The aim is to find the share of Rb replaced by Cs at which RbH (rock salt) has a volume per atom of 30.688 Å³ to within 0.200 Å³, using PBEsol in the unnamed plane-wave code. We can carry out calculations at 0, 25, 50, 75 and 100 %, and at no other settings.

A first calculation at 25 % yields 27.407 Å³.

That is too low, and one run does not show which way to go, so we tried 0 % next, which gives 26.022 Å³.

Linearly, the target should lie near 84 %. The closest setting available is 75 %, and it gives 29.657 Å³.

The last two points, joined by a straight line, meet the target at about 96 %. We used 100 %, the nearest setting, which gives 30.577 Å³.

That meets the tolerance, and the search finishes after four runs.